Which of the antimony-doped crystals that contain germanium has the wanted maximum gap near the Fermi level

Which of 11 antimony-doped crystals that contain germanium reaches a maximum gap near the Fermi level of 0.36 eV, within 0.07 eV? PBEsol calculations in VASP 6.6.1 test one candidate at a time. The distance to the site's neighbours of every candidate is known from earlier calculations and listed below.

```
candidate   crystal structure                      defect  mean distance to neighbours (Å)
Na2GeO3                Cmc2_1  Sb-doped, cell of 36 atoms                           1.9912
Si2GeN4                P2_1/m  Sb-doped, cell of 28 atoms                           2.0317
Be2SiGeP4                 I-4  Sb-doped, cell of 32 atoms                           2.4318
SiGeSnN4                   Pm  Sb-doped, cell of 28 atoms                           2.0845
Li2GePbSe4                I-4  Sb-doped, cell of 32 atoms                           2.7856
Li4GeO4                  Cmcm  Sb-doped, cell of 36 atoms                           1.9861
Si7Ge                     R3m  Sb-doped, cell of 32 atoms                           2.5582
Si7Ge5N16                  P1  Sb-doped, cell of 28 atoms                           2.0637
SiGe2SnO8                  C2  Sb-doped, cell of 24 atoms                           1.9851
Zr2SiGeO8               P-4m2  Sb-doped, cell of 24 atoms                           1.9618
SiGe3O8                  Pmmm  Sb-doped, cell of 48 atoms                           1.9813
```

The choice is guided by earlier results for antimony-doped crystals that contain germanium: a larger distance to the site's neighbours has mostly come with a smaller maximum gap near the Fermi level.

The first candidate, Sb-doped SiGe3O8, gives 1.65 eV. The result is too high. Next comes Sb-doped Be2SiGeP4, whose distance to the site's neighbours is larger (2.4318 Å). It gives 0.47 eV. The linear estimate from the last two results is a distance to the site's neighbours of about 2.4738 Å. The closest remaining candidate is Sb-doped Si7Ge, at 2.5582 Å: 0.33 eV. This is the crystal that was wanted, and the search ends.